We want the strain along [110] under uniaxial stress at which ZrFe2 (cubic Laves) has a density of 8.27 g/cm³. A tolerance of 0.01 g/cm³ is allowed. The runs use EAM in LAMMPS. The setting is limited to a fixed set. It can take -2.25, -1.5, -0.75 and 0 %, and nothing in between.

The search begins at 0 %, where the value is 8.21 g/cm³. The value so far is too low. Since stretching a crystal usually lowers its density, the next setting is -0.75 %. It gives 8.24 g/cm³.

Draw a straight line through the last two points. It hits the target near -1.50 %. The next run is at -1.5 % and gives 8.27 g/cm³. That is close enough to 8.27 g/cm³. We stop here.

For reference, the full list of runs follows. They are in the order they were done.

```
strain (%)  density (g/cm³)
0                      8.21
-0.75                  8.24
-1.5                   8.27
```